The aim is to find the biaxial strain in the (010) plane at which the minimum direct gap of BaTiO3 (Amm2) comes to 2.325 eV, within 0.004 eV. Calculations with PBEsol in CP2K 2026.2 are used for this. Runs may be made at -1.5, -0.75, 0, +0.75 and +1.5 %. No other settings are possible.

A first run is made at 0 %. It gives 2.376 eV.

The result exceeds the target. To find which way to go, a further run is made at +0.75 %, which gives 2.394 eV.

A linear estimate through the two latest runs gives about -2.12 %. The run at the nearest setting, -1.5 %, yields 2.327 eV.

The result lies within the tolerance of the target value, so the search is complete after three runs.